Using SIESTA 5.4.2 with AM05, we calculate the band gap of 14 crystals that contain scandium one at a time, until one reaches 1.800 eV within 0.100 eV. Below, each candidate is listed with its mean nearest-neighbour distance from earlier calculations.

```
candidate  structure  mean nearest-neighbour distance (Å)
ScAuO2      P6_3/mmc                                2.064
YScGaN3         P3m1                                2.245
Sc2AlGaN4         Cm                                2.112
ScTlSe2         R-3m                                2.854
LuScP2O8       I-4m2                                1.663
ScP2S4I       P4/mmm                                2.412
YSc4N5        I4/mmm                                2.213
ScInN2          R-3m                                2.268
Sc3InN         Pm-3m                                2.400
Sc2Se3          R-3c                                2.668
ScAl2InO6         Cm                                1.844
ScCu       CsCl type                                2.767
SrScCuS3        Cmcm                                2.456
ScInCdO4         R3m                                2.117
```

Earlier results for crystals that contain scandium show that those with a larger mean nearest-neighbour distance mostly have a smaller band gap. This guides the choice of candidates. Starting from SrScCuS3, the calculated band gap is 0.870 eV. Too low. Moving to a smaller mean nearest-neighbour distance, we try YScGaN3 (2.245 Å) and get 0.722 eV. The rule of thumb fails for YScGaN3, whose result moved away from the target. Mean nearest-neighbour distance is not everything, so we keep going. With the result too low, we turn to ScAuO2, which has a smaller mean nearest-neighbour distance (2.064 Å). Result: 1.808 eV. With this result, the crystal that was looked for is found after three runs.